# Solution: the pressure needed for a given mean nearest-neighbour distance of LiMgAs (half-Heusler)

We look for the pressure that brings the mean nearest-neighbour distance of LiMgAs (half-Heusler) to 2.533 Å, allowing a deviation of 0.010 Å. Each run uses PBEsol in GPAW 26.7.0. The available settings are 0, 5, 10 and 20 GPa, and no other values can be run.

We start at 20 GPa. The result is 2.456 Å. The value so far is too low. Since pressure usually brings the atoms closer together, the next setting to try is 5 GPa, which gives 2.593 Å. From a straight line through the two latest points, the target should be near 11.6 GPa. At 10 GPa, the nearest possible setting, we get 2.538 Å. The search is therefore complete after three runs, with the result within the tolerance.

To close, the runs are gathered in one table, kept in the order in which they were made.

| pressure (GPa) | mean nearest-neighbour distance (Å) |
|---|---|
| 20 | 2.456 |
| 5 | 2.593 |
| 10 | 2.538 |